The aim is to find the pressure at which the lattice parameter c of InAlN2 (P-6m2) comes to 4.461 Å, within 0.007 Å. Calculations with PET-MAD-S 1.6 in UPET are used for this. Only the settings 0, 4, 8 and 16 GPa are available for runs.

At 0 GPa, the first calculation yields 4.539 Å.

It is known that pressure usually shortens the lattice parameters. With the current value too high, this points to 4 GPa as the next setting, which gives 4.499 Å.

By a linear estimate from the last two runs, the target lies near 7.8 GPa. The closest available setting, 8 GPa, gives 4.463 Å.

The target is reached at 8 GPa, where the value is 4.463 Å.